The question is which of 10 crystals of three elements has a density of 8.5 g/cm³, within 0.3 g/cm³. The density is calculated with PET-OMat-S in UPET, one candidate at a time. The table gives the known mean atomic mass of every candidate.

| candidate | structure | mean atomic mass (u) |
|---|---|---|
| Fe2CoPt | Cmcm | 91.4 |
| LiYS2 | I-42d | 40.0 |
| Pd5PtSi3 | Amm2 | 90.2 |
| GeSnPb12 | R3m | 191.3 |
| Nb3Mn8Al | P3m1 | 62.1 |
| SiPbP2 | I-42d | 74.3 |
| CoNiSi4 | P4/nmm | 38.3 |
| Ti2AlCu | P4/mmm | 46.6 |
| ZnP2O6 | Cc | 24.8 |
| CuHg2Sn | Heusler | 145.9 |

Within crystals of three elements, those with a higher mean atomic mass have mostly shown a higher density in earlier results, and the selection follows this rule. Calculation starts with Ti2AlCu, whose density comes out at 5.1 g/cm³. A value that is too low calls for a higher mean atomic mass, so Fe2CoPt, whose mean atomic mass is 91.4 u, is calculated next, giving 11.9 g/cm³. From a linear estimate, the target should correspond to a mean atomic mass of about 69.0 u. Next is SiPbP2, whose mean atomic mass of 74.3 u is nearest to that, giving 5.3 g/cm³. Joining the last two points by a straight line gives about 82.6 u as the mean atomic mass for the target. Among those left, Pd5PtSi3 at 90.2 u is nearest, with a result of 10.3 g/cm³. After four runs, the search stops short of its aim. The accumulated results and the guiding rule place the mean atomic mass of the wanted crystal between 74.3 u and 90.2 u. None of the remaining candidates lies in that interval, and the nearest value obtained was 10.3 g/cm³, for Pd5PtSi3.